I looked for the biaxial strain in the (010) plane at which Si3Ge3N8 (Pm) has a mean nearest-neighbour distance of 1.781 Å, within 0.001 Å. The runs used MACE-MPA-0+D3(BJ) in MACE 0.3.16. Keep in mind that the settings are limited to 0, +0.75, +1.5 and +2.25 %.

I started at 0 %. That gave 1.761 Å. We are too low at this point. It is known that stretching a crystal usually moves its atoms apart. That points to +1.5 %, which gives 1.773 Å.

A straight line through the last two runs reaches the target at about +2.50 %. The nearest available setting is +2.25 %. It gave 1.780 Å. This lies within the tolerance of the target. The search took three runs.

The table below lists every run in order.

| strain (%) | mean nearest-neighbour distance (Å) |
|---|---|
| 0 | 1.761 |
| 1.5 | 1.773 |
| 2.25 | 1.780 |